We look for the biaxial strain in the (100) plane at which the strain normal to the plane of HfTiO4 (Pmc2_1) reaches 0.251 %, within 0.060 %, and answer this with PBEsol calculations in the unnamed code. At present the workflow accepts just the settings -1.5, -0.75, +0.75 and +1.5 %.

We start at +0.75 % and get −0.328 %. The current value is too low, and a crystal that is stretched in a plane usually gets thinner across it. The next run therefore uses −0.75 % and returns 0.254 %. That meets the tolerance, and the search for 0.251 % ends here.